Using r2SCAN in VASP 6.6.1, runs on Mo2TeSe3 (P3m1) are made at several values of strain along [11-20] under uniaxial stress until the minimum direct gap comes to 1.08 eV, within 0.01 eV. Prior to these calculations, all structures had been relaxed using PBE+D3(BJ). It should be recorded that runs were possible at -2.4, -1.2, 0, +1.2 and +2.4 % and at no other settings.

Starting at +1.2 %, the calculation yielded 1.11 eV.

As the value is too high and the direction is not yet known, a second point was calculated at 0 %. The result was 1.17 eV.

The result moved away from the target, so the setting was changed in the opposite direction, to +2.4 %. It gave 1.06 eV.

No available setting gives a result within the tolerance. The two settings on either side of the target of 1.08 eV are +1.2 % and +2.4 %, and the closer of them is +2.4 %, which gave 1.06 eV. Linear interpolation between their results indicates a setting of about +1.9 %.